### Adjusting pressure to reach a target density for CdTe (zinc blende)

Calculations with PBE in Quantum ESPRESSO are used to find the pressure that gives CdTe (zinc blende) a density of 5.93 g/cm³, with a tolerance of 0.03 g/cm³. Runs are available at 0, 1.5, 3 and 4.5 GPa and at no intermediate or further settings.

The first run, at 0 GPa, gives 5.51 g/cm³. The result so far is too low. Since pressure raises the density, the next run used 1.5 GPa, which gave 5.72 g/cm³.

A straight line through the last two runs reaches the target at about 3.0 GPa. The nearest available setting is 3 GPa, which gives 5.91 g/cm³. This is within the tolerance, so the search ends after three runs.